We want to find the biaxial strain in the (0001) plane at which IrRu (WC type) has a Fermi velocity of 5.798 ×10⁵ m/s, allowing a tolerance of 0.020 ×10⁵ m/s. The calculations use PBEsol in Quantum ESPRESSO. Only the settings -3, -2, -1 and 0 % were available for the runs.

Starting at 0 %, we obtain 5.624 ×10⁵ m/s.

With the first run at the extreme setting and its value too low, there is no room to move outward. The search proceeds with -1 % and obtains 5.688 ×10⁵ m/s.

Based on a linear estimate through the last two runs, the target should lie at about -2.7 %. At -3 %, the nearest available setting, the result is 5.972 ×10⁵ m/s.

From a straight line through the latest two values, the target falls at roughly -1.8 %. Running the nearest setting, -2 %, gives 5.808 ×10⁵ m/s.

This is within the tolerance, and the search ends with four runs in total.